Among 12 films that contain aluminium, the one with an ionisation energy of 5.579 eV, within 0.020 eV, was sought by calculating one candidate after another with PBEsol in GPAW. Previous calculations supply the mean nearest-neighbour distance for all candidates, listed in the table that follows.

| candidate | crystal structure | film | mean nearest-neighbour distance (Å) |
|---|---|---|---|
| Al4SiO8(001) | C2/m | 22.1 Å | 1.7757 |
| Al2AsP(100) | Pmn2_1 | 7.9 Å | 2.3671 |
| AlGa4As5(010) | Cm | 4.0 Å | 2.4081 |
| AlGa2As3(100) | Imm2 | 8.1 Å | 2.4460 |
| Al2SbAs(11-20) | P3m1 | 10.4 Å | 2.4951 |
| AlIn2As3(100) | I-4m2 | 8.4 Å | 2.5372 |
| BaAl2Te4(100) | I422 | 4.2 Å | 2.7603 |
| Al2InAs3(11-20) | P3m1 | 4.1 Å | 2.4400 |
| Al3As2P(11-20) | P3m1 | 9.9 Å | 2.3947 |
| Al2GaAs3(11-20) | P3m1 | 4.0 Å | 2.4039 |
| NaAlSi(100) | P4/nmm | 4.1 Å | 2.5947 |
| Al2TeC(11-20) | R3m | 3.6 Å | 2.0635 |

The choice of candidates was guided by a trend seen earlier for films that contain aluminium: where the mean nearest-neighbour distance is larger, the ionisation energy is mostly lower.

The first calculation, for AlIn2As3(100), gives an ionisation energy of 5.023 eV.

As the result falls short of the target, Al2AsP(100), with a smaller mean nearest-neighbour distance of 2.3671 Å, is calculated next and gives 5.586 eV.

This is the crystal the search was looking for, so no further candidates were examined.